Finding a crystal with a given electron affinity among films with (11-20) faces

Here is our question. Which of 16 films with (11-20) faces has an electron affinity of 3.82 eV, within 0.10 eV? We calculate the electron affinity for one candidate at a time, using HSE06@PBE in GPAW. Before these calculations, the structures were relaxed. The method used for that step was PBE. Here is a table of the band gap for all candidates. The values come from earlier calculations.

```json
[
  {"candidate": "CaHfO2F2(11-20)", "crystal structure": "R3m", "film": "5.6 Å", "band gap (eV)": 6.1},
  {"candidate": "GaAs(11-20)", "crystal structure": "wurtzite", "film": "12.2 Å", "band gap (eV)": 1.6},
  {"candidate": "Cd4SeS3(11-20)", "crystal structure": "P3m1", "film": "10.6 Å", "band gap (eV)": 2.3},
  {"candidate": "Y2Al2SO5(11-20)", "crystal structure": "–", "film": "11 Å, S at the surface", "band gap (eV)": 4.6},
  {"candidate": "Ca2Zn2SeS3(11-20)", "crystal structure": "P3m1", "film": "6.3 Å", "band gap (eV)": 3.4},
  {"candidate": "SiSnC2(11-20)", "crystal structure": "R3m", "film": "10.0 Å", "band gap (eV)": 1.1},
  {"candidate": "CaBe2CS(11-20)", "crystal structure": "P3m1", "film": "5.1 Å", "band gap (eV)": 2.1},
  {"candidate": "AlH3(11-20)", "crystal structure": "R-3c", "film": "4.5 Å", "band gap (eV)": 4.1},
  {"candidate": "LaAgO2(11-20)", "crystal structure": "R-3m", "film": "5.8 Å", "band gap (eV)": 3.5},
  {"candidate": "CaHCl(11-20)", "crystal structure": "P6_3/mmc", "film": "7.7 Å", "band gap (eV)": 4.7},
  {"candidate": "Li3P(11-20)", "crystal structure": "P6_3/mmc", "film": "10.6 Å", "band gap (eV)": 1.6},
  {"candidate": "NaS(11-20)", "crystal structure": "P6_3/mmc", "film": "4.5 Å", "band gap (eV)": 2.8},
  {"candidate": "InAgS2(11-20)", "crystal structure": "R-3m", "film": "7.6 Å", "band gap (eV)": 3.6},
  {"candidate": "AlGaInAs3(11-20)", "crystal structure": "P3m1", "film": "8.3 Å", "band gap (eV)": 1.8},
  {"candidate": "MgGeN2(11-20)", "crystal structure": "P3m1", "film": "6.5 Å", "band gap (eV)": 2.1},
  {"candidate": "BN(11-20)", "crystal structure": "wurtzite", "film": "5.1 Å", "band gap (eV)": 5.4}
]
```

Earlier work on films with (11-20) faces gives us a hint. If the band gap is larger, the electron affinity is mostly smaller. We follow this hint when choosing. The search starts at AlH3(11-20). There the electron affinity is 2.96 eV. The value lies below the target. The next candidate should have a smaller band gap. NaS(11-20) has 2.8 eV, and it gives 1.72 eV. The result for NaS(11-20) moved away from the target. This goes against the rule of thumb. So the band gap is not all that counts. We continue the search. As the value falls short of the target, a crystal with a smaller band gap is chosen next. This is SiSnC2(11-20), at 1.1 eV, and the result is 4.41 eV. This result is too high. So we pick a crystal with a larger band gap. We choose MgGeN2(11-20), whose band gap is 2.1 eV. It gives 3.85 eV. This crystal fits. The search is over.